The density of Si5Ge4C3 (P3m1) is to be brought to 4.06 g/cm³, within 0.01 g/cm³, by choosing the pressure. The calculations use VASP with PBE+D3(BJ). Calculations can be done at 0, 2, 4 and 6 GPa and at no other setting.

Starting at 0 GPa, the result is 3.82 g/cm³.

It is known that pressure raises the density. With the current value too low, the search continues at 4 GPa, which yields 3.99 g/cm³.

A linear estimate from the last two runs puts the target at about 5.6 GPa. The nearest available setting, 6 GPa, gives 4.06 g/cm³.

The run at 6 GPa gives 4.06 g/cm³, which meets the target. The search took three runs.